The question is which shear strain between [001] and [100] gives Si7GeSn2 (Imm2) a mean nearest-neighbour distance of 2.4168 Å, within 0.0008 Å. It is answered by calculations with r2SCAN, carried out in VASP. Calculations are available only at the following settings: 0, +1.5, +3 and +4.5 %.

Starting at 0 %, the result is 2.4281 Å.

The first run was made at a setting at one end of the range, and its value was too high, so only settings on one side remain. The next run therefore uses +1.5 %, which gives 2.4222 Å.

The last two runs, joined by a straight line, point to about +2.9 %. The nearest setting that can be used is +3 %, giving 2.4167 Å.

This value is acceptable, being within the tolerance, and the search concludes with three runs in all.